Which of 9 crystals of space group I-4 has a band gap of 2.584 eV, within 0.060 eV? The band gap is calculated for one candidate at a time with r2SCAN+D3(BJ)-ATM in the unnamed code. The table lists the mean nearest-neighbour distance of every candidate, taken from earlier calculations.

```
candidate    mean nearest-neighbour distance (Å)
Al2GaInN4                                 1.9282
MgCdSi2P4                                 2.3212
YScV2O8                                   1.8139
CaCdSn2P4                                 2.5532
MgCdSn2P4                                 2.5218
YV2InO8                                   1.8177
BaLiAgGeSe4                               2.5522
SrCdSn2P4                                 2.5679
Ag2AsPN4                                  1.8442
```

Among crystals of space group I-4, a larger mean nearest-neighbour distance mostly goes with a smaller band gap, according to earlier results. The search uses this.

First calculated: CaCdSn2P4, at 1.165 eV.

This is too low, so the next candidate has a smaller mean nearest-neighbour distance: Al2GaInN4, with 1.9282 Å. It gives 2.593 eV.

This is the crystal that was looked for, after two runs.